On locating a prescribed maximum zone-centre phonon frequency without LO shift among crystals that contain niobium

The aim is to identify, among 12 crystals that contain niobium, one with a maximum zone-centre phonon frequency without LO shift of 421 cm⁻¹ within 20 cm⁻¹. The candidates are calculated one after the other with SevenNet-l3i5 in SevenNet 0.13.0.

Earlier calculations provide the mean nearest-neighbour distance for every candidate. These values are collected in the following table.

```
candidate   structure  mean nearest-neighbour distance (Å)
NbSi2          I4/mmm                               2.6637
TiNbMo           I4mm                               2.7461
YNbO4            Cmmm                               2.0512
Nb3AlPtMo3         R3                               2.6066
NbCo2NiSi2     Pmn2_1                               2.3514
MgNb2SnO8        Amm2                               1.9373
TiNbMo2          P2/m                               2.7330
CaTaNb2O6        Amm2                               2.0705
ZrNbPb2O6        Pmm2                               2.1522
Li4NbZn3O8       R-3m                               2.0693
ErNbO4          I-4m2                               2.0363
TaNbVSi6           P2                               2.5381
```

For crystals that contain niobium, a larger mean nearest-neighbour distance has mostly been found to go with a lower maximum zone-centre phonon frequency without LO shift in earlier results, and the choice of the next candidate is guided accordingly.

The search begins with MgNb2SnO8, and its maximum zone-centre phonon frequency without LO shift is found to be 840 cm⁻¹.

A crystal with a larger mean nearest-neighbour distance is needed because the last value is too high. The choice falls on TaNbVSi6 (mean nearest-neighbour distance 2.5381 Å), which gives 402 cm⁻¹.

This crystal is therefore the one that was sought, and the search ends.